At which strain along [100] under uniaxial stress does the volume per atom of Ni3PtGe4 (Pmc2_1) reach 13.67 Å³, within 0.01 Å³? I answered this with LDA calculations in VASP 6.6.1. The only settings available for runs are 0, +1.5, +3 and +4.5 %.

At 0 % the result is 13.57 Å³. The result so far is too low. Since stretching a crystal usually gives it more volume, I moved to +3 %, which gives 13.67 Å³. The target of 13.67 Å³ is met within the tolerance, and the search stops.